### Finding the pressure that gives Mg4ZnCdO6 (P2/m) a target minimum direct gap

The task is to find the pressure at which Mg4ZnCdO6 (P2/m) has a minimum direct gap of 2.91 eV, to within 0.02 eV. The calculations use PBEsol+D3 in GPAW 26.7.0. Keep in mind that the structures were not relaxed with the same method: the relaxation was done with PBEsol. The available settings are 0, 4, 8, 12 and 16 GPa, and no others can be used for a run.

We start at 0 GPa and obtain 2.54 eV.

The first run used a setting at one end of the range, and its value came out too low. That leaves only settings on one side, so the next run uses 8 GPa, which gives 2.80 eV.

Fitting a straight line through the last two results gives about 11.4 GPa. The next run is at 12 GPa, as close as we can get, and it gives 2.92 eV.

This matches the target of 2.91 eV within the tolerance, so the search stops after three runs.